We want the strain normal to the plane of AlIn3O6 (R3) at 2.2 %, within 0.2 %, and need the biaxial strain in the (10-10) plane that gets us there. Method: PBE, program: VASP 6.6.1. The available settings are limited to -2.4, -1.2, +1.2 and +2.4 %, and the answer must be sought among these.

We started at +1.2 % and got -1.0 %. The value so far is too low. Since a crystal that is stretched in a plane usually gets thinner across it, the next run uses -2.4 %, which gives 2.1 %. That matches 2.2 % within the tolerance. Search finished.